Question: which biaxial strain in its plane gives HfTaSe2S2 (single layer) a mean nearest-neighbour distance of 2.5447 Å, within 0.0020 Å? It is answered by runs with r2SCAN in VASP. Results can be obtained for 0, +1.2, +2.4 and +4.8 %, and for no other settings.

Run one is made at 0 % and gives 2.5288 Å.

Next step: +2.4 %, chosen because the value is too low and stretching a crystal usually moves its atoms apart. This run gives 2.5452 Å. Since this lies within the tolerance of the target value, no further runs are needed.